### Adjusting biaxial strain in the (0001) plane to reach a set density for SiGeN2 (R3m)

The biaxial strain in the (0001) plane is sought at which SiGeN2 (R3m) has a density of 4.130 g/cm³ (tolerance 0.020 g/cm³). Runs are done with PBE+D3(BJ) in Quantum ESPRESSO 7.5. Only -2, -1, 0, +1 and +2 % are available as settings for the runs.

The first run, at 0 %, gives 4.051 g/cm³.

The result so far is too low, and stretching a crystal usually lowers its density. On that basis the search continues with −1 %, which returns 4.134 g/cm³. The search ends here, since the result is close enough to the target. Total: two runs.